**Finding the biaxial strain in the (0001) plane at which InAlN2 (P3m1) reaches a target volume per atom**

To answer at which biaxial strain in the (0001) plane the volume per atom of InAlN2 (P3m1) reaches 13.480 Å³ within 0.040 Å³, runs with PBE in Quantum ESPRESSO 7.5 are carried out. Only the settings -2, -1, 0, +1 and +2 % were available for the runs.

First, +2 % is tried, giving 13.660 Å³.

It is known that stretching a crystal usually gives it more volume. With the present value too high, the next run therefore uses +1 %, which yields 13.469 Å³.

Here the tolerance is met, and the search stops after two runs in total.